What shear strain between [110] and [001] gives CdP2 (I4_122) a mean nearest-neighbour distance of 2.329 Å, within 0.001 Å? PBEsol calculations in VASP provide the answer. Calculations are available only at 0, +1.5, +3 and +4.5 %.

At 0 %, the first run gives 2.337 Å. At the first setting, which lies at one end of those available, the value is too high. It follows that the next candidate is +3 %. This run gives 2.332 Å. A straight line through the last two runs reaches the target at about +4.8 %. The nearest available setting, +4.5 %, gives 2.329 Å. The search therefore ends, since the result is within the tolerance.